**Finding the pressure that gives Pb2CBr2O3 (P4/mbm) a chosen lattice parameter a**

This example asks at which pressure the lattice parameter a of Pb2CBr2O3 (P4/mbm) equals 8.033 Å, to within 0.020 Å. We answer it by calculations in VASP 6.6.1 with PBEsol. Calculations are available only at the following settings: 0, 2.5, 5 and 7.5 GPa.

Our starting point is 0 GPa, which gives 8.277 Å. The value so far is too high. Since pressure usually shortens the lattice parameters, the next setting should lie on the side this indicates, so we try 5 GPa. It gives 8.033 Å. This is within the tolerance of the target, so the search ends here.